This example shows how to search 10 crystals that contain ruthenium for a bulk modulus of 183.64 GPa, to within 5.00 GPa, by calculating the bulk modulus of one candidate at a time with PET-MAD-S 1.6 in UPET 0.3.1.

From earlier calculations we already know the volume per atom of each candidate:

\begin{tabular}{lr}
\hline
candidate & volume per atom (Å³) \\
\hline
Al2NiRu (Heusler) & 12.5 \\
TiAgRu2 (P4/mmm) & 15.0 \\
Zr2RuB (P6\_3/mmc) & 16.6 \\
TiTaAlRu (P4mm) & 15.7 \\
PtRu7 (Fmm2) & 13.7 \\
NbIrRu2 (P4/mmm) & 14.6 \\
HfTiRu2O8 (P2/m) & 11.1 \\
Al6Cu2Ru (Cmcm) & 16.2 \\
Ti4NbRuC3N3 (Pm) & 10.1 \\
TaRuP2 (Pmm2) & 14.6 \\
\hline
\end{tabular}

A helpful pattern from earlier results on crystals that contain ruthenium is that a larger volume per atom usually comes with a lower bulk modulus. We follow it when choosing.

The first candidate is Ti4NbRuC3N3. Its bulk modulus comes out as 243.31 GPa. We are above the target, so we go to Al2NiRu, whose volume per atom is larger at 12.5 Å³. This gives 185.33 GPa. That is close enough to the target of 183.64 GPa, so the search ends with this crystal.